The task is to find, among 11 crystals of space group P3m1, a crystal whose effective hole mass is 0.703 mₑ to within 0.020 mₑ. I run GLLB-SC calculations in GPAW for one candidate after another. Before these calculations, I relaxed the crystal structures with PBEsol. I start from the minimum direct gap of each candidate, known from earlier calculations:

| candidate | minimum direct gap (eV) |
|---|---|
| Mg2Cd4SeS5 | 2.198 |
| Ca2Zn2SeS3 | 2.844 |
| MgCdSeS | 3.247 |
| Si5GeC6 | 4.271 |
| Cd4Pb2SeS5 | 2.274 |
| ScCuS2 | 2.872 |
| Zn3Se2S | 2.539 |
| MgZnHg2S4 | 1.094 |
| B3SbAsP | 1.797 |
| Mg4TeSe3 | 3.530 |
| ZnBeCd4Te4Se2 | 1.036 |

Among crystals of space group P3m1, a larger minimum direct gap mostly goes with a larger effective hole mass, as earlier results show. This tells me which candidate to try.

The first candidate is Zn3Se2S. Its effective hole mass comes out as 0.318 mₑ. The result lies below the target. Next I take Mg4TeSe3, with a larger minimum direct gap of 3.530 eV, and obtain 0.578 mₑ. Fitting a straight line through the two latest results, I estimate a minimum direct gap of about 4.006 eV. No remaining crystal is closer than Si5GeC6, with 4.271 eV, which gives 0.693 mₑ. This candidate is the one I wanted, found after three runs.